The bulk modulus across crystals that contain phosphorus and the search for a match

We searched 12 crystals that contain phosphorus for a bulk modulus of 116.4 GPa (within 6.0 GPa). The bulk modulus of each candidate was computed in turn with PET-OMAD-S in UPET 0.3.1. Earlier calculations give the formation energy for every candidate, as summarised in the following table.

| candidate | formation energy (eV/atom) |
|---|---|
| Al2PN (Pmn2_1) | -0.783 |
| In2CdSnAs3P (Cc) | -0.131 |
| Ga5In2Sb5P2 (Cm) | -0.128 |
| In4AsP3 (I-42m) | -0.200 |
| GaBP2 (R3m) | -0.175 |
| Cd2AsP3 (C2) | -0.082 |
| AlGaSbP (I-4m2) | -0.241 |
| WBiP (Pmn2_1) | 0.268 |
| B7PN6 (I-4m2) | -1.043 |
| Al3P2N (Cmc2_1) | -0.780 |
| TaNb4P5 (P-6m2) | -1.079 |
| B4P3N (Cm) | -0.322 |

In earlier results for crystals that contain phosphorus, candidates with a higher formation energy mostly had a lower bulk modulus, so we let the formation energy steer the search.

1. The first candidate is Cd2AsP3, with a bulk modulus of 47.8 GPa.
2. Being below the target, this calls for a candidate with a lower formation energy. AlGaSbP, at -0.241 eV/atom, gives 63.0 GPa.
3. The last two results, joined by a straight line, suggest a formation energy of about -0.800 eV/atom. Among the remaining crystals, Al2PN with -0.783 eV/atom is closest. Its result is 117.2 GPa.

The result falls within the tolerance, so this is the crystal the search was after.